The aim is to find the shear strain between [1-100] and [11-20] at which GeO2 (P3_121) has a minimum direct gap of 6.54 eV, to within 0.01 eV. Runs are made with G0W0@r2SCAN in VASP 6.6.1. The crystal structures were relaxed beforehand with r2SCAN, a different method from the one used for these values. The calculations are limited to 0, +2.25, +4.5 and +6.75 %, and no other settings are possible.

A first calculation at 0 % gives 6.58 eV. First run: extreme setting, value too high. Only the settings on one side remain, so +2.25 % comes next. Result: 6.54 eV. The result falls within the tolerance. No further runs are needed.